## Choosing among films that contain gallium by ionisation energy

In this exercise, the ionisation energy of 10 films that contain gallium is calculated one candidate at a time, using HSE06@PBE in GPAW, until one comes within 0.06 eV of 6.09 eV. Before these calculations, all structures were relaxed using PBEsol. The following table gives the band gap for each candidate, as found in earlier calculations.

```
candidate         crystal structure    film  band gap (eV)
Ga3AlN4(11-20)                 P3m1   7.9 Å           3.20
Al2GaInP4(11-20)               P3m1   7.8 Å           2.55
GaInN2(100)                  Pmn2_1   8.4 Å           1.85
Ga3AsP2(010)                   Imm2  11.7 Å           1.53
NbGaO4(010)                    Cmmm  13.4 Å           3.85
AlGaInN3(010)                    Cm   9.8 Å           2.35
AlGa2As2P(010)                 Imm2  11.9 Å           1.57
GaIn4AsP4(010)                   Cm   6.2 Å           1.10
LiGaO2(11-20)                  R-3m   7.3 Å           4.11
AlGaInP3(010)                    Cm   5.9 Å           1.20
```

For films that contain gallium, previous calculations suggest that the band gap and the ionisation energy tend to rise together. We choose the next candidate on that basis.

Our first candidate, AlGaInP3(010), gives 5.90 eV. To bring the value up, we pick a crystal with a larger band gap: AlGa2As2P(010), at 1.57 eV. This gives 5.53 eV. Against expectation, the result for AlGa2As2P(010) is further from the target. This shows that the band gap alone does not determine the outcome. We continue the search. Since the value is too low, we try AlGaInN3(010), whose band gap is larger at 2.35 eV. The result is 6.09 eV. That is within the tolerance, so the search ends here after three runs.